To identify the biaxial strain in the (0001) plane giving a band gap of 1.081 eV (tolerance 0.003 eV) for In3AsP2 (P3m1), we performed HSE06@PBE calculations in GPAW at several settings. Structural relaxation had been carried out with LDA before the present calculations. Runs are available at -1.5, -0.75, 0, +0.75 and +1.5 % and at no other settings.

Starting at 0 %, we obtain 1.057 eV.

The value falls short of the target. To establish the direction of change, we ran a second calculation at +0.75 %, which yields 1.019 eV.

The last two values, joined by a straight line, point to about -0.47 %. Since -0.75 % is the closest available setting, it was used next and gives 1.080 eV.

As this falls within the tolerance, the search stops, having taken three runs in total.